Here we look for a crystal among 10 mercury-doped crystals with a change in volume per atom of 2.2 %, within 0.2 %, calculating the change in volume per atom with PBE in VASP 6.6.1 candidate by candidate. Earlier calculations already give the distance to the site's neighbours for every candidate, as listed here.

| candidate | crystal structure | defect | mean distance to neighbours (Å) |
|---|---|---|---|
| InBr | Cmcm | Hg-doped, cell of 24 atoms | 3.36 |
| InTlTe2 | I4/mcm | Hg-doped, cell of 32 atoms | 3.62 |
| CsAlO2 | Fd-3m | Hg-doped, cell of 32 atoms | 2.19 |
| Sc3AlGa2N6 | P3m1 | Hg-doped, cell of 36 atoms | 2.32 |
| Mg3ZnTe4 | P-43m | Hg-doped, cell of 32 atoms | 2.87 |
| GaInN2 | P3m1 | Hg-doped, cell of 36 atoms | 2.26 |
| GaInO3 | Cm | Hg-doped, cell of 30 atoms | 2.22 |
| GaInAsN | R3m | Hg-doped, cell of 28 atoms | 2.46 |
| AlGa2N3 | P3m1 | Hg-doped, cell of 24 atoms | 2.22 |
| Al3GaP4 | P-43m | Hg-doped, cell of 32 atoms | 2.54 |

In earlier results for mercury-doped crystals, the ones with a larger distance to the site's neighbours mostly had a smaller change in volume per atom. This serves as a guide for the search. The first candidate is Hg-doped GaInAsN, and its change in volume per atom comes out as 0.3 %. Too low. Moving to a smaller distance to the site's neighbours, the next choice is Hg-doped CsAlO2 (2.19 Å), which yields 4.4 %. The last two results, joined by a straight line, suggest a distance to the site's neighbours of about 2.33 Å. Next is therefore Hg-doped Sc3AlGa2N6, at 2.32 Å, the nearest remaining candidate, giving 2.2 %. That is close enough to 2.2 %, which makes this the crystal the search was after.